At which pressure does the volume per atom of HfO2 (fluorite) reach 11.12 Å³, to within 0.01 Å³? We answer this with PBE calculations in the unnamed plane-wave code. Runs are possible only at the following settings: -2, -1, 0 and 0.9 GPa.

Starting at 0 GPa, we get 11.04 Å³. The current result is too low. We know that pressure lowers the volume per atom, so we move to −2 GPa, and the value there is 11.13 Å³.

That is close enough to the target of 11.12 Å³, and the search stops. An interpolation between the runs puts the exact value of 11.12 Å³ at about −1.778 GPa.